# Screening crystals with the rock-salt structure for a target elastic constant C12

This memo tracks a search over 12 crystals with the rock-salt structure. Target elastic constant C12: 13.29 GPa, within 2.00 GPa. Runs use PBEsol in VASP, one crystal at a time. Mean nearest-neighbour distance for each candidate, known from earlier calculations:

```
candidate  mean nearest-neighbour distance (Å)
SrTe                                    3.3074
SrO                                     2.5669
HfGe                                    2.6827
NaI                                     3.1962
BaO                                     2.7667
SrS                                     2.9887
GdS                                     2.7616
SiGe                                    2.5892
SrSe                                    3.1020
RbF                                     2.8046
LaO                                     2.5459
EuTe                                    3.1858
```

Earlier results on crystals with the rock-salt structure are used here. In that group, the elastic constant C12 is mostly lower where the mean nearest-neighbour distance is larger.

The first run is on SrO. It gives 48.13 GPa. Too high, so we look for a larger mean nearest-neighbour distance. SrS has 2.9887 Å. It gives 18.36 GPa. The last two results, on a straight line, point to a mean nearest-neighbour distance of about 3.0605 Å. SrSe (3.1020 Å) is nearest and gives 14.70 GPa. That matches the target of 13.29 GPa. This is the crystal sought.